### What share of O replaced by As gives CdO (rock salt) the wanted lattice parameter a

For CdO (rock salt) I look for the share of O replaced by As that brings the lattice parameter a to 4.7607 Å, give or take 0.0070 Å, using PBEsol in the unnamed code. The settings available to me are 0, 3.7, 6.25 and 12.5 %, and no others.

Run 1, at 3.7 %, gives 4.7297 Å.

That is too low, and one run does not tell me which way to move, so I try 6.25 % next. It gives 4.7569 Å. Close enough to 4.7607 Å. I stop the search after two runs.